The aim is to identify, from 13 crystals that contain tin, a crystal whose minimum direct gap equals 1.70 eV with a tolerance of 0.09 eV. Candidates are calculated one after another with r2SCAN+rVV10 in VASP.

Earlier calculations provide the volume per atom for every candidate, as summarised in the following table.

```
candidate         structure  volume per atom (Å³)
SnSe               wurtzite                  33.5
PtSnS4                 P2/m                  20.9
GeSnS2               Pmn2_1                  22.6
GeSnO2               Pmn2_1                  17.5
GeSnSe4               P-3m1                  24.7
SnPI                   P3m1                  29.5
BaSnO3     cubic perovskite                  14.1
TiSnPb2O6             Fm-3m                  12.7
PtSnS4                P-3m1                  21.0
BaSn2PbO6            P4/mmm                  13.7
GeSnPb2F8              P4mm                  15.0
PtSnS4                 P3m1                  21.2
HfSnSe3S               P3m1                  24.9
```

Previous results for crystals that contain tin reveal an inverse correlation: those with a larger volume per atom mostly exhibit a smaller minimum direct gap. This informs the order of evaluation.

1. HfSnSe3S is calculated first and gives 1.60 eV.
2. With the value too low, a smaller volume per atom is sought, and GeSnSe4 (24.7 Å³) is selected. It returns 0.66 eV.
3. The result for GeSnSe4 moved away from the target, contrary to the rule of thumb, indicating that the volume per atom alone does not determine the outcome. The search therefore continues. Since the result lies below the target, the next candidate should have a smaller volume per atom. The choice is GeSnPb2F8 (15.0 Å³), giving 3.85 eV.
4. A linear estimate from the last two results suggests that the target corresponds to a volume per atom near 21.5 Å³. The nearest remaining candidate is PtSnS4 (P3m1), with 21.2 Å³, which yields 1.75 eV.

The result agrees with 1.70 eV within the tolerance, so this crystal is the one sought.